# Screening crystals that contain tungsten for a prescribed volume per atom

Which of 12 crystals that contain tungsten has a volume per atom of 15.1 Å³, within 0.1 Å³? Candidates are calculated one at a time with rSCAN in VASP 6.6.1.

The candidates and their known mean atomic masses are listed below.

| candidate | structure | mean atomic mass (u) |
|---|---|---|
| HfWSi | I4mm | 130 |
| PdWGe | P-62m | 121 |
| TiTa2W | Heusler | 148 |
| CoRu2W | P4/mmm | 111 |
| AgW3 | R-3m | 165 |
| Nb4WC2N3 | P-6m2 | 62 |
| W4Mo3 | Fmm2 | 146 |
| NbW | CsCl type | 138 |
| Rh3W | P6_3/mmc | 123 |
| Al10WMo | P321 | 46 |
| Ta2IrW | Heusler | 184 |
| WSiGe | I4mm | 95 |

Among crystals that contain tungsten, a higher mean atomic mass mostly goes with a larger volume per atom. This is known from earlier results. We use it to choose the next candidate.

1. Starting with NbW, the result is 16.8 Å³.
2. The result is above the target. A lower mean atomic mass is chosen next: WSiGe, with 95 u, which gives 14.2 Å³.
3. The last two results, joined by a straight line, point to a mean atomic mass of about 110 u. CoRu2W is nearest among those left (111 u) and gives 13.1 Å³.
4. Against expectation, the result for CoRu2W is further from the target. The mean atomic mass gives only a rough guide. Since the value is too low, HfWSi is taken next for its higher mean atomic mass of 130 u. The result is 16.7 Å³.
5. Since the value is too high, PdWGe is taken next for its lower mean atomic mass of 121 u. The result is 15.0 Å³.

This crystal is the one that was sought. Its value matches the target of 15.1 Å³ within the tolerance.